### A worked search: the formation energy of crystals of four elements

In this example we had 16 crystals of four elements and wanted to find one with a formation energy of -1.0321 eV/atom, within 0.1000 eV/atom. We calculated the formation energy with LDA in the unnamed plane-wave code, one candidate at a time. The following table shows the mean nearest-neighbour distance for each candidate, taken from earlier calculations.

```
candidate   structure  mean nearest-neighbour distance (Å)
SrSc2NbO6         R32                               1.9897
InGaZnO4          R3m                               1.9604
Ti4Fe8SnC3      Pm-3m                               2.3159
La2MnFeO6       Fm-3m                               2.0409
GaBiTeO2         I4mm                               2.3207
Hf3W3C5N         P31m                               2.2010
BaTaNb2O6        Amm2                               2.0532
LaFeAsS        P4/nmm                               2.5619
CrWSi2Ge2        Amm2                               2.5491
LiTiPO5          Pnma                               1.6364
YSc2AlO6           R3                               1.9789
LaLuNb2O8          C2                               1.9523
Ba2TiRuO6      P4/mmm                               2.1136
CaBiAsO6         P312                               1.9268
Rb2TeBrCl5       I4mm                               2.7611
Sc2CdSnO6       P-6m2                               2.0251
```

Among crystals of four elements, a larger mean nearest-neighbour distance had mostly gone together with a higher formation energy in earlier results. This pattern helped us decide which candidate to try.

1. We began with LaLuNb2O8 and obtained a formation energy of -3.4636 eV/atom.
2. We were below the target. Following the rule of thumb, we tried CrWSi2Ge2, whose mean nearest-neighbour distance of 2.5491 Å is larger. The result was -0.1855 eV/atom.
3. A straight line through the last two results put the target at a mean nearest-neighbour distance of about 2.3950 Å. Of the candidates left, GaBiTeO2 came nearest (2.3207 Å), and it gave -1.0438 eV/atom.

This was the crystal we had been looking for, so the search stopped here.